The aim was to identify the pressure at which Zn2CdHg3O6 (P3m1) has a change in volume per atom of -5.79 %, within 0.40 %. To this end, r2SCAN calculations were carried out with GPAW 26.7.0. Only the settings 3, 6, 9 and 12 GPa could be sampled in the calculations.

The search was started at 12 GPa, where -10.17 % was found. The first run was performed at an end of the range of settings and fell short of the target. The remaining candidates therefore lay on one side only, and the calculation was repeated with 6 GPa, giving -5.67 %. The deviation from the target of -5.79 % is smaller than the tolerance, and the search was stopped at this point. Exactly -5.79 % would be reached at approximately 6.16 GPa, as estimated by interpolation between the runs.